I searched 10 films that contain zinc for an electron affinity of 4.8 eV, allowing 0.1 eV either way, calculating one candidate at a time with PBE in GPAW. For reference, this table shows the mean nearest-neighbour distance of each candidate from earlier calculations.

<table>
<tr><th>candidate</th><th>crystal structure</th><th>film</th><th>mean nearest-neighbour distance (Å)</th></tr>
<tr><td>BaZnPF(100)</td><td>P4/nmm</td><td>6.3 Å</td><td>2.4777</td></tr>
<tr><td>ZnSnO3(001)</td><td>C2/m</td><td>6.0 Å</td><td>1.9510</td></tr>
<tr><td>ZnSiN2(11-20)</td><td>R-3m</td><td>5.7 Å</td><td>1.8416</td></tr>
<tr><td>ZnCd2S3(100)</td><td>I-4m2</td><td>4.1 Å</td><td>2.3775</td></tr>
<tr><td>MgZn2SeS2(100)</td><td>I-4m2</td><td>8.0 Å</td><td>2.3543</td></tr>
<tr><td>Zn2SeS(11-20)</td><td>R3m</td><td>7.9 Å</td><td>2.3361</td></tr>
<tr><td>ZnBi(001)</td><td>Pbca</td><td>4.2 Å</td><td>2.6497</td></tr>
<tr><td>ZnCd2TeSe2(11-20)</td><td>P3m1</td><td>4.4 Å</td><td>2.5383</td></tr>
<tr><td>ZnSnAsP(010)</td><td>Cc</td><td>8.2 Å</td><td>2.4403</td></tr>
<tr><td>Zn2TeS(11-20)</td><td>R3m</td><td>8.2 Å</td><td>2.3903</td></tr>
</table>

Among films that contain zinc, the earlier calculations mostly pair a larger mean nearest-neighbour distance with a smaller electron affinity. I applied this rule only to films that contain zinc when choosing the next candidate.

1. The search began with ZnCd2TeSe2(11-20), which gave an electron affinity of 3.7 eV.
2. Too low. I picked Zn2SeS(11-20) next, with a smaller mean nearest-neighbour distance of 2.3361 Å, and obtained 3.8 eV.
3. Since the result was too low, the next candidate needed a smaller mean nearest-neighbour distance. I chose ZnSnO3(001), with 1.9510 Å, and got 5.7 eV.

The search ended with no crystal found. From the rule I followed and the values collected so far, I expected the mean nearest-neighbour distance of the wanted crystal to fall between 1.9510 Å and 2.3361 Å. No candidate left untried has a mean nearest-neighbour distance in that interval. Of the crystals I did compute, ZnSnO3(001) came closest, with 5.7 eV.